### Density of GaInO3 (R32) as a function of biaxial strain in the (10-10) plane

The target is a density of 6.795 g/cm³ for GaInO3 (R32), with a tolerance of 0.007 g/cm³. The setting varied is biaxial strain in the (10-10) plane, and each point is calculated with CHGNet 0.3.0 in the chgnet package. Runs are restricted to -2.25, -1.5, -0.75 and 0 %, with no intermediate settings possible.

At 0 %, the first calculation yields 6.649 g/cm³. The search moves to -1.5 %, because the value is too low and stretching a crystal usually lowers its density. The result there is 6.744 g/cm³.

The last two runs, joined by a straight line, point to about -2.31 %. At -2.25 %, the nearest setting available, the result is 6.791 g/cm³. This meets the target within the tolerance, which ends the search.

All runs described above are listed below in the order they were made.

```
strain (%)  density (g/cm³)
0                     6.649
-1.5                  6.744
-2.25                 6.791
```